Among 13 films with (010) faces that contain arsenic, which one reaches an ionisation energy of 5.42 eV within 0.02 eV? PBEsol calculations in GPAW test one candidate at a time.

The table gives the mean nearest-neighbour distance of the candidates, known from earlier calculations.

```
candidate         crystal structure                   film  mean nearest-neighbour distance (Å)
AlGa2As3(010)                Cmc2_1                  3.5 Å                                 2.42
In3Sb2As(010)                  Imm2                  6.8 Å                                 2.71
In6SbAs5(010)                    Cm                 13.1 Å                                 2.64
Cd2AsP(010)                       –  8 Å, P at the surface                                 2.45
GaIn3Sb2As2(010)                 Cm                  6.6 Å                                 2.60
AlIn2As3(010)                  Imm2                  6.3 Å                                 2.54
Al4SbAs2P(010)                   Cm                 10.2 Å                                 2.43
Al2In3As2P3(010)                 Cm                  8.2 Å                                 2.42
Al2GaAs3(010)                  Imm2                 18.1 Å                                 2.45
Ga2In2SbAs3(010)                 Cm                  4.2 Å                                 2.49
In3SbAsP(010)                    Cm                  8.7 Å                                 2.59
GaInAs2(010)                     Cm                 10.4 Å                                 2.50
LiAsSe2(010)                     Cc                  5.4 Å                                 2.44
```

Among films with (010) faces that contain arsenic, a larger mean nearest-neighbour distance has mostly gone with a lower ionisation energy in earlier results, and the search uses this as a guide.

The first candidate is Al4SbAs2P(010), with an ionisation energy of 5.24 eV. Too low, so the search moves to a smaller mean nearest-neighbour distance. The choice is AlGa2As3(010), with 2.42 Å, which gives 5.43 eV. Its result meets the target of 5.42 eV within the tolerance, and the search among the crystals ends.